Which pressure gives In3Cu5O4 (Pm) a density of states near the Fermi level of 0.12 states/eV per atom, within 0.01 states/eV per atom? We address this with PBEsol calculations in GPAW. Calculations are available only at 0, 2, 4, 6 and 8 GPa.

Our first run uses 8 GPa and returns 0.22 states/eV per atom.

The opening run, at an extreme setting, returns too high a value. This leaves settings on one side only. With 4 GPa, the result is 0.19 states/eV per atom.

The last step went the right way but not far enough. We continue to 2 GPa. It gives 0.17 states/eV per atom.

We are moving in the right direction. The step was too small, so we try 0 GPa. The result is 0.12 states/eV per atom.

The target, 0.12 states/eV per atom, is thus met within the tolerance. In total the search took four runs.